The task is to find, among 10 crystals of four elements, a crystal whose longitudinal speed of sound is 6.8 km/s within 0.1 km/s. We use PBE in the unnamed code and calculate one candidate after the other.

For each candidate, the mean nearest-neighbour distance is known from earlier calculations, as shown in the table.

```
candidate   structure  mean nearest-neighbour distance (Å)
CdAg2GeSe4      I-42m                               2.5199
BaHfAl2O6      P4/mmm                               2.0110
Ga4SbAsP2         R3m                               2.4385
ZnCd5SeS5        P3m1                               2.5392
TiSnP2N6         Imm2                               1.7241
Sn4TeSe2S5         Cm                               2.6573
NaLiAg2O2        C2/c                               2.1105
KNaAu2S2         Amm2                               2.5683
ZrHfCrN3         I4mm                               2.1332
Ba2ZrNbO6       Fm-3m                               2.2353
```

We pick candidates with one trend in mind. In earlier results for crystals of four elements, a larger mean nearest-neighbour distance mostly came with a lower longitudinal speed of sound.

First we calculate NaLiAg2O2 and obtain 3.8 km/s. The result is below the target. We therefore pick a crystal with a smaller mean nearest-neighbour distance, TiSnP2N6 (1.7241 Å), and get 7.9 km/s. The value is too high, so we choose BaHfAl2O6, which has a larger mean nearest-neighbour distance of 2.0110 Å. The calculation gives 6.9 km/s. This lies within the tolerance of the target, so we have found our crystal.